The biaxial strain in the (001) plane at which FeRh (CsCl type) reaches a chosen density

For FeRh (CsCl type), the aim was to find the biaxial strain in the (001) plane at which the density reaches 10.03 g/cm³, to within 0.01 g/cm³. The calculations were made with r2SCAN in VASP. Please keep in mind that the runs are restricted to -4.5, -3, -1.5 and 0 %.

I began at 0 %, which gave 9.84 g/cm³. It is known that stretching a crystal usually lowers its density. As the value was too low, the next run used -1.5 %, and the result was 9.95 g/cm³.

The last two runs, joined by a straight line, suggest about -2.6 %. At -3 %, the nearest setting available, the result was 10.03 g/cm³. As this is within the tolerance, no further runs were needed. The search took three runs in total.